Mean nearest-neighbour distance of VC (rock salt) as a function of pressure

We search for the pressure that brings the mean nearest-neighbour distance of VC (rock salt) to 2.0243 Å within 0.0020 Å, using PBEsol in ABINIT 10.8.3. The available runs cover 0, 5, 10, 15 and 20 GPa and no settings in between.

A first calculation at 0 GPa returns 2.0624 Å. The current result is too high, and pressure usually brings the atoms closer together. The search therefore tries 10 GPa next and obtains 2.0429 Å.

The straight line through the two latest runs hits the target at about 19.5 GPa. We take 20 GPa, the nearest setting, and obtain 2.0253 Å. This is close enough to 2.0243 Å to meet the tolerance, so no further runs follow.